In this example we ask which of 13 crystals that contain aluminium has a minimum direct gap of 0.432 eV, within 0.100 eV. The minimum direct gap is calculated for one candidate at a time, using PBEsol in GPAW. All structures had been relaxed beforehand, using r2SCAN.

The following table lists the known mean atomic mass of each crystal.

| candidate | mean atomic mass (u) |
|---|---|
| AlN (zinc blende) | 20.5 |
| Al3InP4 (Pm) | 40.0 |
| CaAl2C2 (P-3m1) | 23.6 |
| AlInAs2 (R3m) | 72.9 |
| CaTiAl2O6 (R32) | 23.8 |
| Al3SbAsP (P3m1) | 51.4 |
| Al2Ga3Sb5 (Imm2) | 87.2 |
| AlAgTe2 (I-42d) | 97.5 |
| Al2SiO5 (Cmcm) | 20.3 |
| AlSiP3 (Pnma) | 29.6 |
| LaTiAlSnO6 (F-43m) | 42.8 |
| Al2GaInP4 (P3m1) | 45.3 |
| LiTi2AlO6 (Pmm2) | 22.6 |

Within crystals that contain aluminium, earlier results show that the minimum direct gap is mostly smaller when the mean atomic mass is higher. This observation guides the choice that follows.

We begin with Al3SbAsP. Its minimum direct gap comes out as 0.653 eV. We are above the target, so we look for a higher mean atomic mass. The choice falls on Al2Ga3Sb5, with 87.2 u, which gives 0.515 eV. Its value matches the target of 0.432 eV within the tolerance, so this crystal is the one we sought.